Matching a wanted mean nearest-neighbour distance among crystals of four elements

Which of 10 crystals of four elements has a mean nearest-neighbour distance of 1.88 Å, within 0.02 Å? We calculate the mean nearest-neighbour distance for one candidate at a time, with SevenNet-l3i5 in SevenNet 0.13.0. The table below gives the mean atomic mass of each candidate, which is known in advance.

```
candidate           mean atomic mass (u)
Ca4Zr4S11O (P1)                     44.7
Ta2NbCN2 (Cm)                       82.5
Sr2LaNbO6 (P4/mmm)                  50.3
NiCuAgPt (Pmmm)                    106.3
HfTa2W2C5 (Imm2)                    96.8
BaAl2SnO6 (R32)                     40.6
NaAgPdH4 (I-4m2)                    34.5
HfTi2V2N5 (Immm)                    44.6
ZrTiGe2O6 (Pmm2)                    38.0
AlGa3Pb2O8 (P1)                     55.6
```

The choice follows a trend seen in earlier results for crystals of four elements. In these crystals, the mean nearest-neighbour distance mostly rises with the mean atomic mass. A higher mean atomic mass usually means a larger mean nearest-neighbour distance.

1. We start with BaAl2SnO6. The result is 2.02 Å.
2. The result is above the target. We turn to a crystal with a lower mean atomic mass: NaAgPdH4, at 34.5 u. Its result is 1.89 Å.

So the search has found its crystal. It took two runs.